**Crystals that contain oxygen: matching a target band gap**

Target: a band gap of 4.37 eV, within 0.10 eV. The candidates are 9 crystals that contain oxygen. Their band gap is calculated one by one with PBE in GPAW 26.7.0. Relaxation of the structures was done first, with LDA.

The mean atomic mass needs no calculation here. The known values are listed below.

| candidate | structure | mean atomic mass (u) |
|---|---|---|
| Al3GaO6 | R3 | 25 |
| LaAgO2 | R-3m | 70 |
| Mg2TiGeO6 | R3 | 27 |
| Zr2GeSnO8 | Immm | 42 |
| KNO3 | Pmmn | 20 |
| MgGeO3 | R-3 | 29 |
| Hf3SnO8 | Pmm2 | 65 |
| Sr2ZrTiO6 | P4/mmm | 41 |
| Cs4WSeO6 | P3 | 74 |

Among crystals that contain oxygen, a higher mean atomic mass mostly goes with a smaller band gap. Earlier results show this. The choice of candidate follows from it.

1. The first candidate is Hf3SnO8. Its band gap comes out at 2.98 eV.
2. The value falls short. A lower mean atomic mass should help. Zr2GeSnO8 has 42 u and gives 1.75 eV.
3. Against the rule of thumb, Zr2GeSnO8 moved the value away from the target. The mean atomic mass does not settle everything. The search carries on. As the result is too low, the search moves to a lower mean atomic mass, choosing Al3GaO6 (25 u). This gives 5.16 eV.
4. Linear estimate: the target lies at a mean atomic mass of about 29 u. Among those left, MgGeO3 is closest, with 29 u. It gives 4.30 eV.

The match is found. The search ends here, after four runs.